Which of 14 crystals that contain tin has a Fermi velocity of 8.5 ×10⁵ m/s, within 0.4 ×10⁵ m/s? Fermi velocity is calculated one candidate at a time with PBEsol in GPAW 26.7.0. Before these runs, each structure was relaxed with PBE. Each candidate with its known mean atomic mass:

```
candidate,structure,mean atomic mass (u)
VSnBC,P3m1,48
CuAuSn2,P-3m1,124
TiVSnC,P3m1,57
TiSiSnC,P3m1,52
InCuPtSn,F-43m,123
NiAg2Sn,Heusler,98
InAuSn,P3m1,144
AgAuSn2,P-3m1,136
MnPtSn,half-Heusler,123
TiCo2Sn,Heusler,71
Mn2WSn,Heusler,103
CuAuPtSn,F-43m,144
VInSnC,P3m1,74
CuPdPtSn,F-43m,121
```

Among crystals that contain tin, a higher mean atomic mass has mostly gone with a higher Fermi velocity in earlier results. The choice follows this.

Run 1 is NiAg2Sn, with Fermi velocity at 5.9 ×10⁵ m/s. The value lies below the target, and a candidate with a higher mean atomic mass is taken: CuAuSn2 (124 u), which gives 11.0 ×10⁵ m/s. Linear estimate from the last two results: mean atomic mass about 111 u. Closest remaining is Mn2WSn, at 103 u, giving 2.8 ×10⁵ m/s. The last two results, joined by a straight line, reach the target at a mean atomic mass of approximately 118 u. The next candidate is therefore CuPdPtSn (121 u), giving 8.4 ×10⁵ m/s. That meets the target. The search ends with this crystal after four runs.